The aim is to find the biaxial strain in the (0001) plane at which the band gap of Y2GeSb2Te7 (P3m1) comes to 0.717 eV, within 0.009 eV, using HSE06@PBE calculations in GPAW. rev-vdW-DF2 was used beforehand to relax the crystal structures. The accessible settings are limited to -3, -1.5, 0, +1.5 and +3 %, and no intermediate values can be run.

Starting at -3 %, the result is 0.816 eV. With the first run at the end of the available range and its result too high, all remaining candidates lie on one side. -1.5 % is tried next and gives 0.795 eV. A straight line through the last two runs reaches the target at about +4.1 %. The nearest available setting is +3 %, which gives 0.643 eV. Next, a linear estimate through the last two runs gives about +0.8 %, so the run is made at +1.5 %, the nearest available. It gives 0.723 eV. This meets the target of 0.717 eV within the tolerance, and no further runs are needed after four runs.